## Finding the pressure that gives IrRu6 (P-3m1) a desired density

The question here is at which pressure the density of IrRu6 (P-3m1) reaches 14.247 g/cm³, within 0.010 g/cm³. Calculations with PBEsol in Quantum ESPRESSO are used to answer it. Calculations are available only at the following settings: 0, 1.5, 3 and 6 GPa.

The search opens with a run at 6 GPa, which gives 14.362 g/cm³.
With the result too high, we can rely on a simple physical fact: pressure raises the density. The setting that this suggests next is 3 GPa, and it gives 14.248 g/cm³.
Since this agrees with 14.247 g/cm³ within the tolerance, the search is complete after two runs.